The aim was to find the biaxial strain in the (001) plane at which the density of CsO2 (I4/mmm) reached 3.88 g/cm³, within 0.01 g/cm³. Calculations with r2SCAN in VASP were used. Runs were possible only at -1.2, 0, +1.2 and +2.4 %.

The first run, at 0 %, gave 3.95 g/cm³. The last value came out too high. As stretching a crystal usually lowers its density, the appropriate side was clear, and +1.2 % produced 3.87 g/cm³. This was within the tolerance, and the search for 3.88 g/cm³ ended after two runs.